Calculations with PBEsol in VASP are used to find the pressure at which Al2GaAs2P (P3m1) attains a lattice parameter c of 9.5333 Å, to within 0.0100 Å. Runs can be carried out at 0, 1.5, 3, 4.5 and 6 GPa, and at no other setting.

The opening run is made at 3 GPa and gives 9.5914 Å.

Physical reasoning fixes the next step. The present value is too high, and pressure usually shortens the lattice parameters, so the search continues with 6 GPa, giving 9.4908 Å.

A linear estimate from the last two results places the target near 4.7 GPa. The closest setting available, 4.5 GPa, yields 9.5396 Å.

The target of 9.5333 Å is thereby met within the tolerance, and the search ends after three runs.